Using tblite at the GFN1-xTB level, we looked for a crystal among 8 antimony-doped crystals that contain sulfur whose change in volume per atom is -1.55 %, within 0.10 %, one calculation at a time. Previous calculations provide the distance to the site's neighbours for every candidate, listed below.

| candidate | crystal structure | defect | mean distance to neighbours (Å) |
|---|---|---|---|
| PtS | P4_2/m | Sb-doped, cell of 32 atoms | 2.503 |
| TiMoS4 | P-6m2 | Sb-doped, cell of 24 atoms | 2.805 |
| Nb3S4 | P6_3/m | Sb-doped, cell of 28 atoms | 2.738 |
| WMo3Se4S4 | R3m | Sb-doped, cell of 24 atoms | 2.838 |
| MoSeS | P-3m1 | Sb-doped, cell of 24 atoms | 2.858 |
| Mo2Se3S | P3m1 | Sb-doped, cell of 24 atoms | 2.851 |
| NbMo3S8 | Pmm2 | Sb-doped, cell of 24 atoms | 2.774 |
| WMoSe2S2 | R3m | Sb-doped, cell of 24 atoms | 2.755 |

Going by earlier results for antimony-doped crystals that contain sulfur, candidates with a larger distance to the site's neighbours should mostly have a smaller change in volume per atom, so the choice is made on that basis.

The search starts with Sb-doped TiMoS4, giving -2.51 %. The value is too low, so the next candidate, Sb-doped Nb3S4, has a smaller distance to the site's neighbours (2.738 Å). It yields -0.16 %. From the last two runs, a linear estimate points to a distance to the site's neighbours of about 2.778 Å. Sb-doped NbMo3S8, with 2.774 Å, is closest among the rest and yields -2.27 %. The last two results, taken on a straight line, point to a distance to the site's neighbours near 2.762 Å. Next is Sb-doped WMoSe2S2, closest at 2.755 Å. It gives -1.54 %. So this is the one, and the search is complete after four runs.